For BaSrRu2O6 (P4/mmm), the biaxial strain in the (001) plane is varied until the density is 7.159 g/cm³ within 0.006 g/cm³. All runs use PBEsol in VASP. The settings open to calculation are -1.5, -1, -0.5 and 0 %, and no others.

A first run at 0 % yields 7.069 g/cm³. So far the result is too low, and because stretching a crystal usually lowers its density, the search moves to −1 %: 7.162 g/cm³. This is within the tolerance. The search is complete after two runs. Interpolation between the runs puts exactly 7.159 g/cm³ at about −0.968 %.